**Search among crystals of three elements for a crystal with a specified minimum optical phonon frequency**

To identify a crystal with a minimum optical phonon frequency of 206.32 cm⁻¹ (tolerance 7.00 cm⁻¹) among 10 crystals of three elements, PBEsol calculations were run in CP2K 2026.2 for one candidate at a time. The table below gives the bulk modulus for each candidate, as obtained in previous calculations.

| candidate | bulk modulus (GPa) |
|---|---|
| GeSnC6 (P-42m) | 227.45 |
| Hg2As3I (C2/c) | 42.67 |
| ZnCd4Te5 (R3m) | 43.81 |
| PdSnBr6 (R-3) | 27.07 |
| Al3InO6 (R-3) | 163.10 |
| LiInS2 (I4_1/amd) | 52.48 |
| Sr3GaO (Pm-3m) | 40.89 |
| Al2CoRu (P4/mmm) | 198.36 |
| TiPdGe (half-Heusler) | 148.08 |
| CaAuSb (half-Heusler) | 64.65 |

Earlier results for crystals of three elements showed that those with a higher bulk modulus mostly had a higher minimum optical phonon frequency. This guided the choice of candidates.

1. The initial candidate, Hg2As3I, gave a minimum optical phonon frequency of 23.86 cm⁻¹.
2. The next candidate, GeSnC6, was chosen for its higher bulk modulus of 227.45 GPa, because the previous value was too low. It gave 204.74 cm⁻¹.

With this result, the crystal that was looked for had been found.